**Target volume per atom for HgPbTeSe (P4/mmm): a search over the pressure**

At which pressure does the volume per atom of HgPbTeSe (P4/mmm) come to 26.627 Å³, within 0.100 Å³? I answered this with calculations using PBEsol in CP2K. Only 0, 2, 4 and 6 GPa can be used as settings.

At 0 GPa, the first calculation yields 29.293 Å³. The value so far is too high. Since pressure lowers the volume per atom, I moved to 2 GPa, which gave 28.208 Å³. A linear estimate from the last two points gives about 4.9 GPa, so I chose the nearest available setting, 4 GPa. This yields 27.330 Å³. Drawing a straight line through the two most recent results puts the target at roughly 5.6 GPa. The nearest setting I can use is 6 GPa. It gives 26.584 Å³. This is within the tolerance of the target, so I stopped the search here.

For reference, all of these runs are collected in the following table in the order I made them.

| pressure (GPa) | volume per atom (Å³) |
|---|---|
| 0 | 29.293 |
| 2 | 28.208 |
| 4 | 27.330 |
| 6 | 26.584 |